Tuning the lattice parameter c of SrTi2GeO6 (P4/mmm): a search over pressure

At which pressure does the lattice parameter c of SrTi2GeO6 (P4/mmm) come to 7.8203 Å, within 0.0040 Å? Calculations with PET-OMat-S, run in UPET, are used to find out. Runs can be carried out at 0, 2, 4 and 6 GPa, and nowhere in between.

The initial calculation, at 2 GPa, returns 7.7933 Å. At this stage the result is too low. It is known that pressure usually shortens the lattice parameters, so the search moved to 0 GPa, which gave 7.8219 Å.

This meets the target within the tolerance, so the search is complete after two runs. An interpolation between the runs puts the point of exactly 7.8203 Å at roughly 0.11 GPa.